# Tuning the lattice parameter a of SrAl2InSb (P3m1) by share of In replaced by Cd

The share of In replaced by Cd is sought at which the lattice parameter a of SrAl2InSb (P3m1) comes to 4.373 Å, to within 0.005 Å. Runs use PET-OMAD-S with UPET. Calculations are available only at 0, 33.3, 66.7 and 100 %.

First run: 33.3 %, giving 4.413 Å. Too high so far. A second run at 100 % fixes the direction and gives 4.351 Å. A straight line through the last two runs reaches the target at about 76 %. The nearest available setting, 66.7 %, gives 4.376 Å. This satisfies the tolerance. No more settings are tried.